The question is which pressure brings the lattice parameter a of K2LuAgCl6 (Fm-3m) to 10.336 Å, within 0.020 Å. It is answered with PBE+D3(BJ) in VASP 6.6.1. The data set covers 0, 1, 2 and 4 GPa and no other settings.

Run 1 is at 0 GPa. The result is 10.435 Å. Because pressure usually shortens the lattice parameters, a value that is too high calls for a move to 1 GPa. The run with 1 GPa gives 10.330 Å. This is within the tolerance. The search ends here.